For Li2O (antifluorite), a band gap of 5.259 eV is wanted, within 0.010 eV. The biaxial strain in the (111) plane that gives it is found from PW91 calculations in PySCF. The crystal structures were relaxed beforehand with PBEsol. This is a different method. Only the settings -1.2, 0, +1.2 and +2.4 % are available for runs.

The search is started at 0 %. The result is 5.335 eV. Too high a value is obtained. One run does not show the direction. A second run is therefore made at −1.2 %, with 5.355 eV. The last change moved away from the target. So +1.2 % is tried instead. The result is 5.262 eV. The target of 5.259 eV is therefore reached within the tolerance. The search stops here.